Target: a mean nearest-neighbour distance of 2.569 Å for WMoSe4 (single layer), within 0.002 Å, reached by adjusting the biaxial strain in its plane. Method: GFN1-xTB, in tblite 0.8.0. The possible settings for a run are limited to 0, +1.5, +3 and +4.5 %, so the answer has to be found among these values.

Run 1 is made at 0 %. It gives 2.533 Å. Because stretching a crystal usually moves its atoms apart, a result that is too low tells us which side to search next. The protocol takes +3 % and obtains 2.555 Å. The last two runs, joined by a straight line, point to roughly +4.9 %. The closest setting that can be used is +4.5 %, and it yields 2.568 Å. The deviation from the target is now within the tolerance. The search therefore ends after three runs.